### Screening crystals of space group Pmm2 for a target Fermi velocity

I was looking for one among 11 crystals of space group Pmm2 with a Fermi velocity of 3.54 ×10⁵ m/s, to within 0.09 ×10⁵ m/s. Each candidate was calculated in turn in the unnamed plane-wave code using LDA. Values of volume per atom for all candidates were available from earlier calculations, as follows:

| candidate | volume per atom (Å³) |
|---|---|
| KTiSeS | 28.154 |
| CsTiSeO | 24.803 |
| Ru2SbS | 15.934 |
| CsTiSeS | 31.101 |
| CsTiTeSe | 37.493 |
| Ru2AsSe | 15.846 |
| RbTiSeS | 29.628 |
| Ru2AsTe | 17.245 |
| Ru2PS | 13.899 |
| Ru2SN | 11.761 |
| Ru2AsO | 12.499 |

Among crystals of space group Pmm2, earlier results showed volume per atom and Fermi velocity mostly moving in opposite directions: a larger volume per atom usually meant a lower Fermi velocity. This guided the choice.

1. I started with Ru2PS, which gave 3.33 ×10⁵ m/s.
2. The result was below the target, so the next candidate needed a smaller volume per atom. I chose Ru2SN (11.761 Å³), which gave 3.48 ×10⁵ m/s.

With this crystal inside the tolerance, the search was complete after two runs.